The lattice parameter a of Ta (bcc) as a function of pressure: locating a target value

At what pressure does the lattice parameter a of Ta (bcc) reach 3.27 Å, to within 0.01 Å? We answer this with CHGNet 0.3.0 calculations in the chgnet package. Since calculations could be done at 0, 5, 10 and 20 GPa only, the question must be answered among these values.

Starting at 0 GPa, we find 3.32 Å. Because pressure usually shortens the lattice parameters and the current value is too high, the search moves to 10 GPa. The result there is 3.27 Å. That is close enough to 3.27 Å, and the search stops after two runs.